Finding the share of Ga replaced by Sn at which GaAg3 (R-3m) reaches a target maximum zone-centre vibration frequency

The goal is a maximum zone-centre vibration frequency of 157.77 cm⁻¹ for GaAg3 (R-3m), within 2.00 cm⁻¹, by adjusting the share of Ga replaced by Sn. The runs below were done with PBEsol in the unnamed plane-wave code. The set of settings is fixed at 0, 33.3, 66.7 and 100 %, and runs outside that set are not possible.

A first run at 33.3 % comes out at 170.81 cm⁻¹.

Too high so far. To see which way the value moves, a second run at 0 % is needed, and it gives 179.93 cm⁻¹.

The linear estimate from the last two runs is about 81 %. The nearest setting I can use is 66.7 %, and it gives 161.52 cm⁻¹.

That moved in the right direction but not far enough. Going further, to 100 %, gives 151.53 cm⁻¹.

Between the neighbouring settings 66.7 % and 100 % the result passes through 157.77 cm⁻¹, but neither run lands within tolerance, so no setting qualifies. The nearest is 66.7 %, giving 161.52 cm⁻¹. A linear estimate between the two places the target near 79 %.

To keep track, this table collects each run mentioned above in chronological order.

```
share replaced (%),max. vibration at Γ (cm⁻¹)
33.3,170.81
0,179.93
66.7,161.52
100,151.53
```